### Finding the biaxial strain in the (11-20) plane that gives Sr6Li2SbAsO12 (R-3) the wanted mean nearest-neighbour distance

Here we search for the biaxial strain in the (11-20) plane that gives Sr6Li2SbAsO12 (R-3) a mean nearest-neighbour distance of 2.104 Å, within 0.001 Å. Each run is a calculation with PET-OMat-S in UPET 0.3.1. Only the settings -1.6, -0.8, 0, +0.8 and +1.6 % can be used for the runs, so we have to pick from this list.

The calculation at -0.8 % comes first and gives 2.110 Å.

Our result is too high, so we need to move the setting. We know that stretching a crystal usually moves its atoms apart. That points us to -1.6 %, which gives 2.104 Å.

This falls within the tolerance, so the search is finished.